**Finding the biaxial strain in the (11-20) plane that gives Al3Cu (R-3m) a target mean nearest-neighbour distance**

At what biaxial strain in the (11-20) plane does the mean nearest-neighbour distance of Al3Cu (R-3m) come to 2.6343 Å, within 0.0005 Å? To find out, we ran PET-OMat-S calculations in UPET at several settings. Runs are only possible at the following settings: 0, +0.5, +1 and +1.5 %.

The first run, at +1 %, gives 2.6407 Å.

Our current value is too high. Physics points the way here: stretching a crystal usually moves its atoms apart. Following that, we moved to +0.5 % and obtained 2.6359 Å.

The change was in the right direction but not large enough, so the next run at 0 % goes further and gives 2.6346 Å.

The result is within the tolerance, which completes the search after three runs.